The target is a volume per atom of 10.433 Å³ ± 0.009 Å³ for MoC (WC type). The strain along [11-20] under uniaxial stress is varied and each setting is evaluated with PET-OMat-S in UPET. Calculations are available only at the following settings: -1.5, -0.75, 0, +0.75 and +1.5 %.

Starting at 0 %, the calculation returns 10.394 Å³. The current value is too low. Since stretching a crystal usually gives it more volume, the next run uses +0.75 % and gives 10.437 Å³. This lies within the tolerance, and the search ends.